Searching crystals of space group P4mm for a target band gap

Which of 8 crystals of space group P4mm has a band gap of 0.4 eV, within 0.1 eV? I calculate the band gap with HSE06 in the unnamed code, one candidate at a time.

From earlier calculations, I already have the mean nearest-neighbour distance for every candidate:

| candidate | mean nearest-neighbour distance (Å) |
|---|---|
| TiPbS3 | 2.391 |
| BaTiO3 | 2.069 |
| PbTiO3 | 1.966 |
| BaTiS3 | 2.520 |
| BaTiSe3 | 2.647 |
| KNbO3 | 2.076 |
| TiPbSe3 | 2.515 |
| RbNbO3 | 2.082 |

Among crystals of space group P4mm, those with a larger mean nearest-neighbour distance have mostly shown a smaller band gap in earlier results. I relied on this when selecting candidates.

The first candidate is RbNbO3, with a band gap of 3.1 eV. Since the value is above the target, I choose BaTiS3, whose mean nearest-neighbour distance is larger at 2.520 Å. Its result is 0.4 eV. It matches the target of 0.4 eV, so the search ends with this crystal.